# A crystal with a wanted effective electron mass among crystals of four elements

We are given 12 crystals of four elements and need one with an effective electron mass of 1.050 mₑ, to within 0.030 mₑ. Candidates are calculated one by one using PBEsol in VASP. The band gap of each candidate is known from earlier calculations and is listed in the table below.

| candidate | structure | band gap (eV) |
|---|---|---|
| NbVMoO8 | Cm | 1.01 |
| Cs2TlBiCl6 | Fm-3m | 1.75 |
| ScAl3B2N6 | P1 | 2.57 |
| YScGaN3 | I4mm | 0.60 |
| BaCaTi2O6 | Cmcm | 1.93 |
| BaGaBO4 | Pnma | 3.75 |
| Ba4Zr3TiO12 | P4/mmm | 1.84 |
| SrSc2HfO6 | Imm2 | 3.83 |
| KLiSb2F12 | R-3m | 5.01 |
| Mg2Zn3Cd3O8 | Pm | 0.50 |
| AlAgAs2P2 | C2 | 0.90 |
| ScGaIn2N4 | R-3m | 1.15 |

Earlier results for crystals of four elements show that those with a larger band gap mostly have a larger effective electron mass. This guides the choice of the next candidate.

1. A first calculation on BaGaBO4 returns 0.426 mₑ.
2. To bring the value up, the next candidate has a larger band gap: KLiSb2F12 (5.01 eV). It returns 1.032 mₑ.

Here we have found the crystal in question, and no further run is needed.